The question is which biaxial strain in the (0001) plane gives TiMoN2 (P6_3/mmc) a density of states near the Fermi level of 0.36 states/eV per atom, with a tolerance of 0.01 states/eV per atom. LDA calculations in Quantum ESPRESSO 7.5 settle it. Runs are restricted to -2, -1, 0, +1 and +2 %, and the search is confined to these settings.

The first run, at 0 %, gives 0.39 states/eV per atom. That is too high, and one run does not show which way to go, so a second run follows at -2 %. It gives 0.33 states/eV per atom.

A linear estimate puts the target at roughly -1.0 %, so the next run is at -1 %, the closest setting. It gives 0.36 states/eV per atom. Since the result is within the tolerance, the search ends.

The table below lists every run described above, in the order in which they were made.

```
strain (%),DOS within 0.2 eV of the Fermi level (states/eV per atom)
0,0.39
-2,0.33
-1,0.36
```